### The share of Ga replaced by In at which Al2Ga3Sb5 (Cm) reaches the wanted lattice parameter a

Our aim was to tune the share of Ga replaced by In until the lattice parameter a of Al2Ga3Sb5 (Cm) came within 0.0100 Å of 7.5515 Å. All runs were done in VASP with PBEsol. Only the settings 0, 16.7, 50, 83.3 and 100 % were possible for the runs.

The first run, at 0 %, gives 7.4978 Å.
The value from the first run, at the extreme setting, was too low. With only one direction left to go, we moved on to 16.7 %. This run gave 7.5503 Å.
That is within the tolerance, so the search stops here.